Sought here is the pressure at which InCo4Bi (P-6m2) attains a density of 11.93 g/cm³, within 0.04 g/cm³, as calculated with PBEsol in VASP 6.6.1. Runs are restricted to 0, 3, 6 and 12 GPa, and no intermediate settings can be computed.

Starting at 0 GPa, the calculation yields 11.08 g/cm³.
Because pressure raises the density, a value that is too low calls for a move toward 6 GPa. The run there gives 11.55 g/cm³.
From a linear estimate through the last two runs, the target lies at about 10.9 GPa. The closest setting, 12 GPa, gives 11.92 g/cm³.
The target of 11.93 g/cm³ is met within the tolerance, and no further runs are needed.